Aim of this experiment: find the pressure that brings the mean nearest-neighbour distance of SnPb2Se3 (Pmmm) to 3.190 Å (tolerance 0.004 Å). Method: MACE-MPA-0, as implemented in MACE 0.3.16. In this protocol, the allowed settings are fixed to 0, 1.5, 3 and 4.5 GPa. Intermediate settings cannot be run.

We begin with 0 GPa, which yields 3.219 Å. Known from physics: pressure usually brings the atoms closer together. With the current value too high, the search moves to 3 GPa and obtains 3.158 Å.

From a linear estimate through the two most recent runs, the target should lie at about 1.4 GPa. The next run is at 1.5 GPa, the nearest available setting, and gives 3.188 Å. That is close enough to the target, and no further run is needed.